Finding the right share of Ag replaced by Cd for a chosen density of states near the Fermi level in Ag2Pt3 (C2/m)

We look for the share of Ag replaced by Cd that gives Ag2Pt3 (C2/m) a density of states near the Fermi level of 0.90 states/eV per atom, within 0.01 states/eV per atom. Each run is a PBEsol calculation in CP2K. The atom positions and cell shapes come from an earlier relaxation with r2SCAN. Runs were possible at a fixed set of settings only. These were 0, 8.33, 12.5 and 25 %.

At 25 %, the calculation gives 0.78 states/eV per atom. With 12.5 %, the value is 0.85 states/eV per atom. This setting comes next because the first run, at one end of the range, gave a value that was too low. Only one side was left to try. A straight line through the last two runs hits the target at about 3.6 %. The nearest available setting is 0 %. It gives 0.90 states/eV per atom. This is close enough to the target of 0.90 states/eV per atom. The search stops after three runs.

The table below lists every run described above, in the order they were made.

| share replaced (%) | DOS within 0.4 eV of the Fermi level (states/eV per atom) |
|---|---|
| 25 | 0.78 |
| 12.5 | 0.85 |
| 0 | 0.90 |